Dependence of the mean nearest-neighbour distance of NbN (WC type) on strain along [0001] under uniaxial stress

For NbN (WC type), the strain along [0001] under uniaxial stress was sought at which the mean nearest-neighbour distance equals 2.1968 Å to within 0.0007 Å, using the unnamed code with LDA. The runs are restricted to the settings -1, -0.5, 0, +0.5 and +1 %.

The first setting tested was 0 %, giving 2.2038 Å. It is known that stretching a crystal usually moves its atoms apart. Because the current value is too high, -1 % was chosen next, and it yielded 2.1971 Å. The target of 2.1968 Å is thereby met within the tolerance, and the search was stopped.